We search 10 crystals of space group I4_1/amd for one with a volume per atom of 9.6 Å³, allowing 0.9 Å³ either way. Each candidate is calculated on its own, with PBE in the unnamed code. We already have the mean atomic mass for all candidates, as listed here:

| candidate | mean atomic mass (u) |
|---|---|
| TiB2 | 23.2 |
| K | 39.1 |
| Cu2O | 47.7 |
| NbP2 | 51.6 |
| CaGeH4 | 19.5 |
| P | 31.0 |
| ScAlN2 | 25.0 |
| SnC2 | 47.6 |
| Be2P | 16.3 |
| GeSn2 | 103.3 |

We can use a trend seen in earlier results for crystals of space group I4_1/amd. Those with a higher mean atomic mass mostly have a larger volume per atom, which tells us where to look.

Our first candidate, P, gives 15.2 Å³. We are above the target, which points to a lower mean atomic mass. The next candidate is ScAlN2, with a mean atomic mass of 25.0 u, and it gives 10.1 Å³. That is the crystal we wanted. The search ends here.